Matching the volume per atom of NbWTeS3 (P3m1) to a target through the biaxial strain in the (0001) plane

Using VASP 6.6.1 and PBE+D3(BJ), we sought the biaxial strain in the (0001) plane at which the volume per atom of NbWTeS3 (P3m1) comes to 19.707 Å³, with a tolerance of 0.050 Å³. Runs are available only at -1.6, -0.8, 0, +0.8 and +1.6 %.

At 0 %, the starting value is 19.462 Å³. +1.6 % is run next, because the value is too low and stretching a crystal usually gives it more volume. It gives 19.998 Å³. From a straight line through the last two runs, the estimate is +0.73 %. The run at +0.8 %, nearest to it, gives 19.730 Å³. The result is within tolerance, which ends the search after three runs.